Our target is a longitudinal speed of sound of 7.1 km/s, with a tolerance of 0.2 km/s. The candidates are 16 crystals of four elements. We compute their longitudinal speeds of sound one by one with PBEsol in the unnamed plane-wave code. We already know the mean nearest-neighbour distance for every candidate from earlier calculations. They are collected in the following table.

```
candidate    structure  mean nearest-neighbour distance (Å)
Ta2NbCN2          P3m1                               2.2098
Zr5HfAl2N2        Amm2                               2.3714
TiNi4SiO8        F-43m                               1.8233
Nb2Si2CN          P4mm                               2.0530
VMo4Si2Ge       I4/mcm                               2.5068
Al3Ga5As4P4         Cm                               2.3832
Cu2GeTeS2         Imm2                               2.3145
Al3Sb5As4P4         P1                               2.5020
Zn4Si3GeO12         R3                               1.8312
NbVBC             P3m1                               1.9687
LiCoIrSi          P3m1                               2.3554
SrTi2PbO6         Pmm2                               2.0214
Cs4HfGeCl12       R-3m                               2.6542
Li2TaNbO6           R3                               1.9284
NiCuPd2Sn4        C2/m                               2.5927
ZrHfCO            P3m1                               2.2672
```

We can use a trend found in earlier results for crystals of four elements. In these crystals, the longitudinal speed of sound is mostly lower where the mean nearest-neighbour distance is larger. That guides our choice.

Step 1: calculate Zn4Si3GeO12. The result is 8.5 km/s. That value is too high. A larger mean nearest-neighbour distance should help, so we try Nb2Si2CN (2.0530 Å). The result is 8.0 km/s. The linear estimate gives a mean nearest-neighbour distance of 2.4522 Å. The best match left is Al3Sb5As4P4, at 2.5020 Å. The calculation gives 3.0 km/s. A straight line through the last two results puts the target at a mean nearest-neighbour distance of about 2.1338 Å. Of the remaining crystals, Ta2NbCN2 comes nearest, with 2.2098 Å. It gives 7.0 km/s. This lies within the tolerance. The search therefore stops at this crystal.